Which of these 15 crystals that contain selenium reaches an electronic permittivity of 10.86? A miss of up to 0.20 is allowed. We compute the electronic permittivity of one candidate after another, using PBEsol in the unnamed plane-wave code.

Each candidate's band gap is already known from earlier work. Here they are.

| candidate | band gap (eV) |
|---|---|
| MgGa2TeSe3 (P1) | 1.622 |
| Mg5SeS4 (C2/m) | 2.353 |
| Mg2AlCuSe4 (I-42m) | 1.366 |
| Ca5SeS4 (C2/m) | 2.023 |
| La2HSeSF (P3m1) | 1.713 |
| Zn3Be2SeS4 (I-4m2) | 2.710 |
| LaYSe3 (Pnma) | 1.666 |
| MgGa2Te3Se (P1) | 1.489 |
| Li2Al2Te3Se (C2) | 2.258 |
| Sr2CdSe2F2 (P-4m2) | 1.897 |
| ZnH4SeN2 (P2_1) | 2.430 |
| Li2Se (antifluorite) | 2.816 |
| Y2Se3 (P-3m1) | 1.022 |
| Li2YSbTeSe3 (Pm) | 0.861 |
| Na2H6SeSO10 (P1) | 4.037 |

Among crystals that contain selenium, a larger band gap mostly goes with a lower electronic permittivity. We use this to choose the next candidate.

1. We begin with Zn3Be2SeS4. It gives 5.97.
2. That is too low. So we pick a crystal with a smaller band gap: Li2YSbTeSe3, whose band gap is 0.861 eV. It gives 10.74.

That is the crystal we wanted. It took two runs.